## Tuning the uniaxial stress of SiGeO4 (Cmmm) by varying the strain along [100] under uniaxial stress

The task is to find the strain along [100] under uniaxial stress at which SiGeO4 (Cmmm) has a uniaxial stress of −6.4 GPa, within 1.0 GPa. The calculations are carried out with r2SCAN in the unnamed plane-wave code. The runs are restricted to -2.4, -1.2, +1.2 and +2.4 %, and no other settings can be used.

A first run at −2.4 % yields −13.7 GPa.

At this stage the value is too low. We know that more stretching needs more tensile stress, so we move to +1.2 % and obtain 5.9 GPa.

A linear estimate from the last two runs puts the target at about −1.1 %. The nearest setting we can use is −1.2 %, giving −6.6 GPa.

As this falls within the tolerance, we stop the search, having made three runs in total.